### How the pressure sets the mean nearest-neighbour distance of Na4IrO4 (I4/m)

We look for the pressure that brings the mean nearest-neighbour distance of Na4IrO4 (I4/m) to 2.0423 Å, with a tolerance of 0.0030 Å. The calculations use PET-OMAD-S as implemented in UPET 0.3.1. We can run calculations at 0, 5, 10 and 15 GPa, and at no other settings.

We start at 0 GPa, which gives 2.0799 Å. So far the value is too high. Since pressure usually brings the atoms closer together, the next run moves to the side that this points to, with 5 GPa, and gives 2.0600 Å. A straight line through the last two runs reaches the target at about 9.4 GPa. The nearest available setting is 10 GPa, which gives 2.0431 Å. The result falls within the tolerance, which completes the search in three runs.